A crystal with a product of resistivity and mean free path of 10.74 ×10⁻¹⁶ Ω m², within 0.30 ×10⁻¹⁶ Ω m², is sought among 10 crystals of space group Pmn2_1. One candidate at a time is calculated with r2SCAN in the unnamed plane-wave code. The volume per atom of each candidate is known from earlier calculations. The values are listed below.

```
candidate	volume per atom (Å³)
ZrTiN	14.21
AuSnSb	25.81
VWC	11.59
WMoC	12.41
TiWN	12.00
NbWC	13.12
CuSnSb	22.73
NiSnSb	20.78
PtSnSb	23.55
HfTiN	13.83
```

For crystals of space group Pmn2_1, earlier results link the volume per atom to the product of resistivity and mean free path. Those with a larger volume per atom mostly have a larger product of resistivity and mean free path. The search makes use of this trend. For ZrTiN, the first candidate, the product of resistivity and mean free path is 14.75 ×10⁻¹⁶ Ω m². Too high a result calls for a smaller volume per atom. The candidate VWC, at 11.59 Å³, gives 10.17 ×10⁻¹⁶ Ω m². The last two results, joined by a straight line, point to a volume per atom of about 11.92 Å³. TiWN is nearest among those left (12.00 Å³) and gives 10.80 ×10⁻¹⁶ Ω m². The crystal therefore meets the target. No further candidates were examined.